## Step by step: setting the mean nearest-neighbour distance of Zn3HgS4 (P-4m2) with the biaxial strain in the (001) plane

We look for the biaxial strain in the (001) plane at which Zn3HgS4 (P-4m2) has a mean nearest-neighbour distance of 2.402 Å. A result within 0.001 Å of this counts as a match. All runs use CHGNet 0.3.0 in the chgnet package. To answer this, we work with a short list of settings: -2.4, -1.2, 0, +1.2 and +2.4 %. No other settings can be used for the runs.

The first run, at 0 %, gives 2.397 Å. The value so far is too low. We know that stretching a crystal usually moves its atoms apart, so the next setting should lie on the side this points to. We try +2.4 %, which gives 2.408 Å. A straight line through the last two runs reaches the target at about +1.1 %. The nearest setting available is +1.2 %, and it gives 2.402 Å. We have reached 2.402 Å within the tolerance, and the search ends here.